The biaxial strain in the (10-10) plane at which Hf (hcp) has a strain normal to the plane of 1.1 % (tolerance 0.1 %) is determined from a series of PBE calculations with CP2K 2026.2. Calculations are available only at -1.5, -0.75, +0.75 and +1.5 %.

Run 1: +0.75 %, result -0.5 %.

It is known that a crystal that is stretched in a plane usually gets thinner across it. As the value so far is too low, the search continued with -1.5 %. The result was 1.1 %.

This meets the target within the tolerance. No further runs were made.